The biaxial strain in the (110) plane at which the density of PbTe (rock salt) attains 7.95 g/cm³, to within 0.01 g/cm³, is to be determined. For this purpose, calculations are carried out with MACE-MPA-0 using MACE. The settings open to calculation are restricted to -1.5, -1, -0.5 and 0 %.

The first run, at 0 %, gives 7.86 g/cm³.

The value obtained so far is too low. Since stretching a crystal usually lowers its density, the next run is made at −1 %, which gives 7.95 g/cm³. The target of 7.95 g/cm³ is reached at −1 %, where 7.95 g/cm³ is found, and the search is concluded after two runs.